At which biaxial strain in the (001) plane does the minimum optical phonon frequency of Sr2CaF6 (Immm) come to 106.9 cm⁻¹, within 0.7 cm⁻¹? Calculations with PBEsol in the unnamed plane-wave code answer the question. For this question, the data set offers runs at 0, +1.2, +2.4 and +3.6 % and nowhere else.

We start at +1.2 % and obtain 110.9 cm⁻¹.

The result exceeds the target. To learn which way to move, we add a run at +2.4 % and get 106.4 cm⁻¹.

With this result inside the tolerance, the search is complete.

An interpolation between the runs places the exact value of 106.9 cm⁻¹ near +2.27 %.